Finding the strain along [0001] under uniaxial stress that gives CaMo6S8 (R-3) a wanted uniaxial stress

At which strain along [0001] under uniaxial stress does CaMo6S8 (R-3) have a uniaxial stress of 1.57 GPa, within 0.30 GPa? To find out, we run PBEsol calculations in VASP at several settings. Calculations are available only at -1.6, -0.8, +0.8 and +1.6 %, so the answer has to be chosen from among these settings.

The search opens with a run at +1.6 %, which gives 2.74 GPa. As the value we have is too high, we use the fact that more stretching needs more tensile stress to decide where to go next. This points to +0.8 %, for which the calculation gives 1.43 GPa. Since this lies within the tolerance of the target value, we stop here, having made two runs in total. An interpolation between the runs puts exactly 1.57 GPa at roughly +0.885 %.